Among 10 crystals that contain zirconium, the aim is to find a crystal with a mean nearest-neighbour distance of 2.632 Å, within 0.030 Å. Each candidate is calculated in turn, using PET-OMAD-S in UPET.

The mean atomic mass of every candidate is already known and is listed in the table below.

| candidate | mean atomic mass (u) |
|---|---|
| ZrHfSi2S2 (P4mm) | 65 |
| ZrHfMo4O16 (C2/m) | 41 |
| Ba4ZrHf3S12 (P-1) | 78 |
| ZrPb2 (P2_1/m) | 169 |
| ZrHfNi4Si4 (Cmmm) | 62 |
| ZrTa6 (R-3) | 168 |
| Zr3Si3N8 (R-3m) | 34 |
| ZrTiCN (R3m) | 41 |
| ZrTiPb2O6 (I4mm) | 65 |
| Zr3HfCN3 (Pm-3m) | 63 |

Earlier results for crystals that contain zirconium indicate that a higher mean atomic mass mostly goes with a larger mean nearest-neighbour distance, and the workflow uses this to choose among the candidates.

Starting the search, ZrTiPb2O6 is calculated first and gives 2.048 Å. This is too low, so the next candidate should have a higher mean atomic mass. The choice is ZrTa6, whose mean atomic mass is 168 u, and it gives 2.818 Å. Since the result lies above the target, a crystal with a lower mean atomic mass is taken next: Ba4ZrHf3S12, at 78 u, which gives 2.629 Å. Since the result lies within the tolerance around the target of 2.632 Å, this crystal is the one sought, and the search is complete.